**Screening crystals that contain bismuth by effective hole mass**

Our search covers 10 crystals that contain bismuth. The target is an effective hole mass of 0.24 mₑ with a tolerance of 0.05 mₑ. Each step is one calculation with PBE in VASP.

The band gap of each candidate has been calculated before. These results are collected below.

```
candidate    structure  band gap (eV)
GaIn2BiS6           R3           1.12
TaPb2BiS6         C2/m           0.51
YGa2BiO6            R3           2.79
TaPb2BiO6         Amm2           1.84
Zr4Co4BiSb3      P-43m           1.02
BiSbTe2Se           Pm           0.30
TlBiF4         P-42_1m           3.73
TaPb2BiO6         I4/m           1.47
KLi6BiO6          R-3m           1.52
ScBi3O6          P-3m1           1.03
```

We can make use of earlier results for crystals that contain bismuth. In those, the band gap and the effective hole mass mostly rise together, so a larger band gap points to a larger effective hole mass.

First in line is KLi6BiO6. The calculated effective hole mass is 1.73 mₑ.

The value is above the target. We therefore choose BiSbTe2Se, which has a smaller band gap of 0.30 eV, and obtain 0.25 mₑ.

That is close enough to 0.24 mₑ, and the search ends with this crystal.